Among 9 crystals of space group P2/m, one with an effective electron mass of 0.26 mₑ (tolerance 0.03 mₑ) is sought. Each candidate is calculated separately, PBE in CP2K. Earlier calculations give the band gap of each candidate:

| candidate | band gap (eV) |
|---|---|
| YSc2GaN4 | 0.553 |
| SrCuF3 | 2.269 |
| CdCuF3 | 0.702 |
| BaSrSb4O12 | 2.799 |
| CaCuF3 | 2.103 |
| Sc5InN6 | 0.544 |
| VZn4AlO8 | 0.641 |
| Na4MnNiCl8 | 0.858 |
| MgCuF3 | 1.472 |

For crystals of space group P2/m, earlier results link band gap and effective electron mass: where the band gap is larger, the effective electron mass is mostly larger as well. This sets the order of the search.

Starting with Na4MnNiCl8: 3.08 mₑ. Too high, so a crystal with a smaller band gap is next: Sc5InN6 (band gap 0.544 eV). It gives 0.28 mₑ. This crystal is the one that was looked for, and the search ends.